To find a crystal among 14 crystals of space group P3m1 that contain selenium whose band gap equals 0.782 eV within 0.100 eV, we calculated the band gap candidate by candidate using HSE06 in VASP. Prior to these calculations, the crystal structures were relaxed with r2SCAN.

As a guide to the search, the table below lists the mean atomic mass of each candidate, which is already known.

```
candidate    mean atomic mass (u)
Hg4Te2SeS                  146.07
MgZn2SeS2                   49.69
MgCd2Se3                    81.01
MgZn2Se3                    65.33
Hg3Se2S                    131.96
Zn6SeS5                     52.63
MgCd3Te2Se2                 96.83
Cd4Te2SeS                  101.98
Zn3SeS2                     56.54
Zn3CdSe2S2                  66.33
Zn2BeTeSe2                  70.89
Cd5HgTe4Se2                119.25
BeCd2Se3                    78.46
Cd8TeSe4S3                  89.93
```

Earlier results for crystals of space group P3m1 that contain selenium link a higher mean atomic mass to a smaller band gap in most cases, and this tendency served as a guide in choosing among them. For the first candidate, Hg3Se2S, we obtain a band gap of 0.000 eV. The value falls short of the target, and we therefore selected Cd4Te2SeS, whose mean atomic mass of 101.98 u is lower. Its calculation gives 0.978 eV. The value exceeds the target, and we therefore selected Cd5HgTe4Se2, whose mean atomic mass of 119.25 u is higher. Its calculation gives 0.795 eV. The crystal thus meets the target of 0.782 eV within the tolerance and is the one the search was aimed at.